Calculations with PBEsol in Quantum ESPRESSO are used to find the strain along [111] under uniaxial stress at which the transverse strain of LiH (rock salt) equals −0.05 % to within 0.01 %. The search is confined to -1.6, -0.8, +0.8 and +1.6 %, since runs are possible at these settings only.

The initial calculation is made at −1.6 % and returns 0.09 %. The result so far is too high, and a crystal that is stretched in one direction usually shrinks across it. On that basis the search continues with −0.8 %, which returns 0.04 %. By a linear estimate the target lies at about +0.64 %. The nearest setting, +0.8 %, is run next and gives −0.03 %. Fitting a straight line to the last two results puts the target near +1.26 %. A run at +1.6 %, the nearest available setting, yields −0.05 %. This agrees with the target within tolerance, which ends the search.

For reference, the following table gives every run made so far, in chronological order.

| strain (%) | transverse strain (%) |
|---|---|
| −1.6 | 0.09 |
| −0.8 | 0.04 |
| 0.8 | −0.03 |
| 1.6 | −0.05 |